We search for the pressure that brings the shortest interatomic distance of Hf (hcp) to 3.107 Å. The tolerance is 0.004 Å. All runs use r2SCAN in the unnamed plane-wave code. The runs are limited to -2, -1, 0, 0.9, 2.1, 4.5, 9, 15, 22.5 and 30 GPa.

The search begins with a run at 0 GPa, which gives 3.127 Å. The value so far is too high. We know that pressure usually brings the atoms closer together. This points to 9 GPa as the next setting. It gives 3.054 Å. A straight line through the last two runs reaches the target at about 2.47 GPa. The nearest available setting is 2.1 GPa. It gives 3.108 Å. This is within the tolerance of the target, 3.107 Å. The search ends here, after three runs.